The aim was to find the biaxial strain in the (11-20) plane for which the in-plane stress of Zn3Cd2Te2S3 (R3m) equals 1.3 GPa within 0.1 GPa. All runs used Stillinger-Weber in LAMMPS. Calculations are available only at the following settings: -1, -0.5, +0.5 and +1 %.

At +0.5 %, the calculation gives 0.6 GPa. It is known that more stretching needs more tensile stress. As the value so far was too low, the search moved to +1 %, where the result was 1.3 GPa. With the target of 1.3 GPa reproduced within the tolerance, the search is complete.